For Al2Ir (antifluorite), the question is what strain along [111] under uniaxial stress gives a transverse strain of −0.7 %, within 0.1 %. Runs at different settings were calculated in VASP 6.6.1 with SCAN. Only a fixed set of settings is available for the runs, namely -2, -1, +1 and +2 %.

The search starts at +1 %, where the result is −0.3 %. At this stage the value is too high. Since a crystal that is stretched in one direction usually shrinks across it, the search moved to +2 %, and the calculation there gave −0.7 %. With this value inside the tolerance, the search is finished.